The elastic constant C12 across elemental crystals and the search for a chosen value

The aim is to identify, among 9 elemental crystals, one with an elastic constant C12 of 146.2 GPa within 8.0 GPa, and to this end the candidates are calculated one at a time with SevenNet-l3i5 in SevenNet.

The mean nearest-neighbour distance of each candidate, known from earlier calculations, is listed in the following table.

| candidate | structure | mean nearest-neighbour distance (Å) |
|---|---|---|
| Sn | diamond | 2.8812 |
| C | diamond | 1.5463 |
| Fe | bcc | 2.4617 |
| Rh | fcc | 2.7207 |
| Nb | bcc | 2.8759 |
| Sn | bcc | 3.3086 |
| Cu | P6_3/mmc | 2.5540 |
| Th | fcc | 3.5679 |
| Ca | fcc | 3.9102 |

The choice of candidates is guided by earlier results for elemental crystals, in which the elastic constant C12 is mostly lower where the mean nearest-neighbour distance is larger.

The first candidate is Th, and its elastic constant C12 is calculated to be 44.9 GPa. Because the value is below the target, Nb is tried next, since its mean nearest-neighbour distance of 2.8759 Å is smaller. It returns 150.4 GPa. The calculation for Nb gives 150.4 GPa, close enough to 146.2 GPa, and the search therefore stops after two runs.